At which share of Ga replaced by B does the mean nearest-neighbour distance of GaN (zinc blende) reach 1.6558 Å, within 0.0200 Å? Calculations with PBEsol+D3 in SIESTA answer this. Calculations are available only at the following settings: 0, 25, 50, 75 and 100 %.

A first calculation at 50 % yields 1.7046 Å. The result exceeds the target. A second run at 0 %, needed to find the direction, yields 1.9461 Å. Reversing direction, the run at 75 % gives 1.6481 Å. Here the result meets the tolerance, and the search ends.

The table below lists every run described above, in the order in which it was made.

<table>
<tr><th>share replaced (%)</th><th>mean nearest-neighbour distance (Å)</th></tr>
<tr><td>50</td><td>1.7046</td></tr>
<tr><td>0</td><td>1.9461</td></tr>
<tr><td>75</td><td>1.6481</td></tr>
</table>